This search aims to find the share of Ga replaced by Al at which GaAs (wurtzite) attains a density of 4.60 g/cm³, to within 0.08 g/cm³, using LDA calculations in VASP. Only the settings 0, 25, 50, 75 and 100 % were available for the calculations, and any answer must be drawn from them.

Starting at 25 %, the calculation returns 5.01 g/cm³. The value is too high. Because one run cannot indicate the direction, a second one at 0 % is needed, and it gives 5.44 g/cm³. A linear estimate from the last two runs points to about 49 %, so we run at 50 %, the closest available setting, and obtain 4.59 g/cm³. This lies within the tolerance, so the search ends here.